Using vdW-DF-cx in SIESTA 5.4.2, we calculate the density of 12 crystals that contain selenium one by one until one comes within 0.20 g/cm³ of 9.51 g/cm³. The table below gives the mean atomic mass of each candidate, which is known beforehand.

<table>
<tr><th>candidate</th><th>structure</th><th>mean atomic mass (u)</th></tr>
<tr><td>Zn6Te5Se</td><td>P3m1</td><td>92</td></tr>
<tr><td>ZrPtSe4</td><td>P2/m</td><td>100</td></tr>
<tr><td>HgSnTeSe</td><td>P4/mmm</td><td>131</td></tr>
<tr><td>WSe2</td><td>R3m</td><td>114</td></tr>
<tr><td>Sn2TeSe</td><td>R-3m</td><td>111</td></tr>
<tr><td>RuSe2</td><td>Pa-3</td><td>86</td></tr>
<tr><td>NbMoSnSe6</td><td>P3m1</td><td>87</td></tr>
<tr><td>Zn5SeS4</td><td>R3m</td><td>53</td></tr>
<tr><td>Zn5TeSeS3</td><td>C222</td><td>63</td></tr>
<tr><td>WTeSe</td><td>P-3m1</td><td>130</td></tr>
<tr><td>PtReTe2Se2</td><td>Pm</td><td>132</td></tr>
<tr><td>Hf3NbSe8</td><td>C2/m</td><td>105</td></tr>
</table>

The choice is guided by a trend seen in earlier results for crystals that contain selenium: the ones with a higher mean atomic mass mostly have a higher density. We start with Hf3NbSe8, which gives 7.32 g/cm³. That is too low. The next candidate, HgSnTeSe, has a higher mean atomic mass (131 u) and gives 8.04 g/cm³. Too low, so the next candidate should have a higher mean atomic mass. We take PtReTe2Se2 (132 u) and get 9.52 g/cm³. This is close enough to the target of 9.51 g/cm³, so the search ends with this crystal after three runs.